### Picking a crystal by its effective electron mass from crystals that contain nitrogen

Here the search runs over crystals, not settings: 12 crystals that contain nitrogen, each calculated in turn with HSE06 in the unnamed code, until one has an effective electron mass of 0.27 mₑ within 0.01 mₑ.

Earlier calculations give the band gap of each candidate:

| candidate | structure | band gap (eV) |
|---|---|---|
| Si6GeSn5N16 | P1 | 3.2 |
| Ge3Sn3N8 | Imm2 | 1.9 |
| Si3Ge3N8 | Cc | 4.9 |
| Si3GeSn2N8 | Cc | 3.5 |
| SiGe2Sn3N8 | Cm | 2.1 |
| Si2GeSn3N8 | Cm | 2.5 |
| Si3Ge2SnN8 | Cc | 4.3 |
| Sc2AlN3 | I4/mmm | 1.3 |
| Si3Sn3N8 | Cc | 2.9 |
| Si3Sn3N8 | Imm2 | 2.9 |
| AlN | wurtzite | 5.6 |
| Sc4AlInN6 | Cmmm | 1.4 |

Earlier results show a rule for crystals that contain nitrogen: if the band gap is larger, the effective electron mass is mostly larger too. The choice follows this rule.

The calculation for Ge3Sn3N8, the first candidate, gives 0.17 mₑ.

The result is below the target, so we move to a larger band gap. The crystal Si3GeSn2N8, at 3.5 eV, gives 0.39 mₑ.

A straight line through the last two results puts the target at a band gap of about 2.6 eV. Of the crystals left, Si2GeSn3N8 (2.5 eV) comes nearest, and it gives 0.28 mₑ.

This crystal meets the target within the tolerance, and the search ends after three runs.